To find the biaxial strain in the (001) plane that gives BeO (P4_2/mnm) a band gap of 9.953 eV (within 0.010 eV), I ran VASP with G0W0@PBEsol at several settings. The structures were relaxed with PBEsol before these calculations. Keep in mind that the settings are limited to -1, -0.5, 0, +0.5 and +1 %.

I began with a run at -0.5 %. It came out at 10.015 eV. The value was too high. With one point I didn't know the direction, so I tried -1 %. That gave 10.068 eV.

A linear estimate from the last two runs puts the target near +0.08 %. I used 0 %, the closest setting available. The result was 9.951 eV. This lies within the tolerance of the target. The search took three runs.